Tuning MoP (WC type) to a target mean nearest-neighbour distance by way of the shear strain between [1-100] and [11-20]

Target: a mean nearest-neighbour distance of 2.456 Å for MoP (WC type), within 0.001 Å, to be reached by adjusting the shear strain between [1-100] and [11-20]. Runs use PBE in GPAW. Possible settings: 0, +1.12, +2.25 and +3.38 % only.

First run at 0 % gives 2.462 Å.

Since the first run was at the end of the range and already came out too high, the search can move in one direction only. +2.25 % gives 2.456 Å.

Target reached within the tolerance after two runs, so no further runs are needed.